Which of 10 films that contain silicon has a work function of 4.18 eV within 0.07 eV? To answer this, the work function was calculated candidate by candidate using PBEsol in VASP 6.6.1. The table below lists the mean nearest-neighbour distance of each candidate as known from earlier calculations.

```
candidate         crystal structure                    film  mean nearest-neighbour distance (Å)
TiTaCo2Si2(100)              Pmn2_1                   7.3 Å                               2.3282
HfPtSi2(010)                 Pmn2_1                   5.7 Å                               2.4753
Lu2Al2SiGe(100)                Imm2                   4.0 Å                               2.6094
LaTiSi2(100)                 Pmn2_1                   3.7 Å                               2.5493
CoPdSi2(100)                   P2_1                   4.6 Å                               2.3261
Ta2WMoSi8(010)                 Cmm2                  12.0 Å                               2.5438
Zr2Pt6Si3Ge(100)                  –  7 Å, Zr at the surface                               2.4743
CoPtSiGe(110)                  P4mm                   4.6 Å                               2.3240
CoRuSiGe(001)                  P2_1                  14.1 Å                               2.3457
Re2SiGe(100)                   P2_1                   9.6 Å                               2.4609
```

Within films that contain silicon, earlier results link a larger mean nearest-neighbour distance to a smaller work function in most cases. The candidates were chosen on this basis. Starting with CoPtSiGe(110), the work function comes out as 5.05 eV. Too high. Moving to a larger mean nearest-neighbour distance, the next candidate is Re2SiGe(100) (2.4609 Å), which yields 4.54 eV. Connecting the last two results by a straight line gives a mean nearest-neighbour distance of about 2.5575 Å for the target. The next candidate, LaTiSi2(100) (2.5493 Å), gives 3.09 eV. From a straight line through the previous two results, the target corresponds to a mean nearest-neighbour distance of about 2.4828 Å. HfPtSi2(010), at 2.4753 Å, is nearest among those left. Its result is 4.52 eV. The value lies above the target. Ta2WMoSi8(010), whose mean nearest-neighbour distance is larger at 2.5438 Å, was calculated next and gives 4.33 eV. The search ended without a match. From the results obtained and the selection rule, the target crystal is expected to have a mean nearest-neighbour distance between 2.5438 Å and 2.5493 Å, but none of the untried candidates falls in this interval. The closest value was obtained for Ta2WMoSi8(010), at 4.33 eV.